Question: at which biaxial strain in the (11-20) plane does the density of MgCdSn2O6 (R3) reach 6.410 g/cm³, within 0.020 g/cm³? Calculations with PBE in the unnamed code answer it. The set of possible settings is fixed. It consists of -2.4, -1.2, 0, +1.2 and +2.4 %.

A first calculation at 0 % yields 6.219 g/cm³. Because stretching a crystal usually lowers its density and the current value is too low, the next setting to try is −2.4 %. This yields 6.412 g/cm³.

That meets the tolerance, and the search stops after two runs. For exactly 6.410 g/cm³, interpolation gives about −2.38 %.